## Adjusting share of As replaced by P to reach a chosen volume per atom in CoNiAs2 (Pmma)

Goal: a volume per atom of 11.9 Å³ (tolerance 0.1 Å³) for CoNiAs2 (Pmma), by adjusting the share of As replaced by P. Method: PBEsol in GPAW. The available settings are limited to 0, 25, 50, 75 and 100 %, and I have no runs at any other value.

I began with a run at 0 %, which gave 13.6 Å³.

I started at the end of the available range and got a value that was too high. That leaves only the settings on one side, and I continued with 50 %, which gave 12.8 Å³.

The last step went the right way but not far enough, so I ran 100 % next. It gave 11.9 Å³.

The result lies within the tolerance of the target, so no further runs are needed.